The aim is to find, among 10 crystals that contain tungsten, one whose density comes to 7.035 g/cm³, within 0.400 g/cm³. I ran RPBE in SIESTA 5.4.2 for one candidate at a time.

Each candidate is listed below with its mean atomic mass, known in advance.

| candidate | structure | mean atomic mass (u) |
|---|---|---|
| ReW2Mo | Ama2 | 162.5 |
| TiWSi | P-62m | 86.6 |
| VWN2 | Imm2 | 65.7 |
| TiCuPtW | P4mm | 122.6 |
| WMoSi4 | C2/m | 65.4 |
| CoIrRuW | Pmmm | 134.0 |
| Al5W | P6_322 | 53.1 |
| NiW2 | fluorite | 142.1 |
| TiCuRuW | P4mm | 99.1 |
| NbWMo2 | Imm2 | 117.2 |

Among crystals that contain tungsten, the earlier calculations mostly pair a higher mean atomic mass with a higher density. I applied this rule only to crystals that contain tungsten when choosing the next candidate.

First I calculated TiCuPtW and got 13.324 g/cm³.

Since the result was too high, the next candidate needed a lower mean atomic mass. I chose WMoSi4, with 65.4 u, and got 7.870 g/cm³.

From a linear estimate through the last two results, the target lies near a mean atomic mass of 56.6 u. The closest remaining candidate is Al5W, at 53.1 u. It gave 5.677 g/cm³.

After three runs, I stopped the search without a match. Judging from the results so far and the rule that guided the search, the wanted crystal should have a mean atomic mass between 53.1 u and 65.4 u, but none of the untried candidates lies in that range. The closest result was that of WMoSi4, at 7.870 g/cm³.